At which strain along [0001] under uniaxial stress does the uniaxial stress of HfSe2 (CdI2 type) come to -0.830 GPa, within 0.070 GPa? We answered this with r2SCAN+D3(BJ) calculations in VASP 6.6.1. Only -2, -1, +1 and +2 % are available as settings for the runs.

The first run, at -1 %, gives -0.394 GPa.

It is known that more stretching needs more tensile stress. The result so far was too high, so the next setting was -2 %. This gave -0.848 GPa.

This meets the target within the tolerance. The search required two runs.